## Crystals of three elements selected by their minimum direct gap

Among 11 crystals of three elements, we search for one whose minimum direct gap equals 4.767 eV to within 0.200 eV. Each candidate is calculated in turn with rev-vdW-DF2 in CP2K. The structures used here had previously been relaxed with PBEsol.

The table below lists the mean atomic mass of each candidate, which is already known.

```
candidate          mean atomic mass (u)
Sc3In2N5 (C2/m)                    43.5
Ge4SnTe5 (Cm)                     104.7
TiZnO3 (R-3)                       32.2
Sc2InN3 (Immm)                     41.1
Si4SnC5 (P3m1)                     29.1
Mg4Ta2O9 (P-3c1)                   40.2
ZrRuN2 (R-3m)                      55.1
Ca2ZnF6 (Immm)                     28.8
TaNO (C2/m)                        70.3
ScAgO2 (P6_3/mmc)                  46.2
Ru2SiGe (P2_1)                     75.7
```

Earlier results for crystals of three elements show that those with a higher mean atomic mass mostly have a smaller minimum direct gap. This trend guides the choice among the candidates. For Sc2InN3, the first candidate, the calculated minimum direct gap is 1.642 eV. Since the value is too low, we move to a crystal with a lower mean atomic mass, namely Si4SnC5 at 29.1 u. Its result is 2.507 eV. As the value is too low, the next candidate should have a lower mean atomic mass. For Ca2ZnF6, with 28.8 u, the calculation gives 5.304 eV. Taken together, the results so far and the rule that guided the search place the wanted crystal at a mean atomic mass between 28.8 u and 29.1 u. None of the untried candidates falls in that range, so the search ends here without a match. The closest result came from Ca2ZnF6, with 5.304 eV.